At what biaxial strain in the (0001) plane does WSe2 (P6_3/mmc) arrive at a mean nearest-neighbour distance of 2.5292 Å, give or take 0.0010 Å? The search below answers this with r2SCAN+rVV10 calculations in VASP 6.6.1. Because runs can only be performed at -4.5, -3, -1.5 and 0 %, the question comes down to choosing among these settings.

Starting at −4.5 %, the calculation returns 2.5046 Å.

So far the result is too low. Physics offers a guide here: stretching a crystal usually moves its atoms apart. Following that hint, the next run uses −1.5 % and yields 2.5202 Å.

Fitting a straight line to the last two points puts the target near +0.2 %. At 0 %, the nearest setting available, the result is 2.5294 Å.

This is within the tolerance of the target value, so no further runs are needed.